Calculations with PET-OMAD-S, carried out in UPET, are used to find the biaxial strain in the (0001) plane that brings the strain normal to the plane of LiOsO3 (R-3c) to 3.616 %, within 0.400 %. Calculations are available only at the following settings: -3, -1.5, +1.5 and +3 %.

A first calculation at +3 % returns -3.289 %. Given that a crystal that is stretched in a plane usually gets thinner across it, and that the present result is too low, the search continues with +1.5 %. The value there is -1.687 %. Drawing a straight line through the two latest results puts the target near -3.5 %. At -3 %, the nearest setting, the result is 3.854 %. Here the result is close enough to 3.616 % to fall within the tolerance, which ends the search.